I looked for one of 14 crystals that contain niobium with a density of 5.3 g/cm³ within 0.3 g/cm³, calculating the candidates one by one with revTPSS in VASP 6.6.1. For guidance, the table below gives the known mean atomic mass of each candidate.

| candidate | structure | mean atomic mass (u) |
|---|---|---|
| HfTa2NbV2C4 | Pm | 78.32 |
| NbAl2 | fluorite | 48.96 |
| TaNb3N4 | R-3m | 64.46 |
| Nb4Fe4Sb3As | P-43m | 86.27 |
| Sr2NbAlO6 | Fm-3m | 39.11 |
| TiNbAl5Mo | P4/mmm | 46.45 |
| Nb4AlC3 | P6_3/mmc | 54.33 |
| Sr2LaNbO6 | I4/m | 50.30 |
| TiNbCrN3 | P3m1 | 39.13 |
| NbAl12 | Im-3 | 32.05 |
| NbMoN2 | P-3m1 | 54.22 |
| NbN | rock salt | 53.46 |
| NbCoSi | half-Heusler | 59.97 |
| Na3NbS4 | I-43m | 36.26 |

Past results for crystals that contain niobium show the mean atomic mass and density rising together for the most part, with a higher mean atomic mass generally meaning a higher density. That shaped the order of the search.

The first candidate was Nb4AlC3, with a density of 7.0 g/cm³. Too high, so I moved to a crystal with a lower mean atomic mass, namely TiNbAl5Mo (46.45 u), which gave 4.9 g/cm³. Going by a straight line through the last two results, the target should lie at a mean atomic mass near 47.95 u. I chose NbAl2 (48.96 u), the closest of those not yet tried, and got 4.1 g/cm³. The result for NbAl2 moved away from the target, against the rule of thumb, so the mean atomic mass is clearly not all that counts. Being below the target, this pointed towards a higher mean atomic mass, so I took NbMoN2 next, with a mean atomic mass of 54.22 u, and got 8.6 g/cm³. A linear estimate from the last two points suggests a mean atomic mass of roughly 50.36 u. The closest remaining candidate is Sr2LaNbO6 at 50.30 u, which gave 5.4 g/cm³. This crystal fits the target, so no further candidates needed checking.